Goal: which of 15 crystals that contain sulfur has a band gap of 2.007 eV, within 0.090 eV? Band gap calculated one candidate at a time, with HSE06@PBE in GPAW. Before these runs, all structures were relaxed with r2SCAN. Table of candidates with their known mean atomic mass:

```
candidate,mean atomic mass (u)
ZrSnS4 (I-4m2),56.4
Rb4B4Se5S7 (P1),50.2
MgZn4S5 (Imm2),44.6
Sr4Te3S (Pm-3m),95.7
Sn2SeS3 (R-3m),68.8
ZrSO (P4/nmm),46.4
Na2SrSiS4 (P-42_1m),36.2
MgZn7Se2S6 (P3m1),52.0
CdZnS2 (Ima2),60.5
Zn2Ag4Si2S7O (P1),53.7
Ca2SO (P4/mmm),32.1
Zn12Te10SeS (P1),90.5
TaTlS3 (Pnma),96.3
InS (Pnnm),73.4
CdPbS2 (P3m1),95.9
```

Earlier results on crystals that contain sulfur: as the mean atomic mass rises, the band gap mostly falls. A higher mean atomic mass usually means a smaller band gap. This guides which candidate to try. First calculation, InS: 2.137 eV. Too high. Next comes Zn12Te10SeS, whose mean atomic mass is higher at 90.5 u. Its result is 2.015 eV. So this crystal meets the target of 2.007 eV. Search finished after two runs.